# A target maximum zone-centre phonon frequency without LO shift among crystals that contain arsenic

Goal: a maximum zone-centre phonon frequency without LO shift of 302.88 cm⁻¹, within 20.00 cm⁻¹, among 14 crystals that contain arsenic. Method: LDA in CP2K 2026.2, applied to one candidate after another.

The bulk modulus of every candidate is known from earlier calculations. Here they are.

```
candidate	structure	bulk modulus (GPa)
B2AsN	P-4m2	213.7
CdSiAs2	I-42d	71.1
Al4Sb3As	R3m	59.6
ScAlAs2	P3m1	65.8
Ga3InAsN3	Cm	130.3
Al2InAs2N	I-4m2	87.4
AlGa4As5	I-4	73.8
Al4As3P	P-43m	77.8
Al2InAs2P	I-4m2	73.6
GaAs	wurtzite	73.5
ScAsTe2Se	R3m	51.4
InBAsP	P3m1	87.0
In3SbAsP	P3m1	56.7
Al2SbAs	P-4m2	64.1
```

The trend holds within crystals that contain arsenic. Earlier results link a higher bulk modulus to a higher maximum zone-centre phonon frequency without LO shift in most cases. So the bulk modulus guides the choice.

The first candidate is InBAsP. Its maximum zone-centre phonon frequency without LO shift comes out as 705.46 cm⁻¹.

Too high. The next choice is In3SbAsP, whose bulk modulus is lower, at 56.7 GPa. Its result is 309.28 cm⁻¹.

This is the crystal we were looking for. Its result matches the target, 302.88 cm⁻¹.